Which of 12 crystals of space group Immm has a density of 14.53 g/cm³, within 0.20 g/cm³? To answer this, we calculate the density of one candidate after another with PET-MAD-S 1.6 in UPET. The known values of the mean atomic mass for the candidates are given in the following table.

```
candidate  mean atomic mass (u)
Y2Ga3N5                   45.70
Y3SeS2                    68.30
CoW2B2                    89.65
Ag2PtH2                   82.57
W3MoSi8                   72.68
GaIn2Se3                  89.38
Ti2Pt                     96.94
VMo3                      84.70
ZrHf2C3                   80.71
Al2InN3                   35.13
NbVSi2                    50.00
Zr2NbC3                   51.90
```

For crystals of space group Immm, earlier results indicate that the density is mostly higher where the mean atomic mass is higher. The choice of candidate is guided accordingly.

The first calculation, for Zr2NbC3, yields a density of 6.96 g/cm³.

As the result is too low, we proceed to CoW2B2, whose mean atomic mass of 89.65 u is higher. The calculation gives 14.61 g/cm³.

The target is met by CoW2B2, at 14.61 g/cm³. In all, two runs were needed.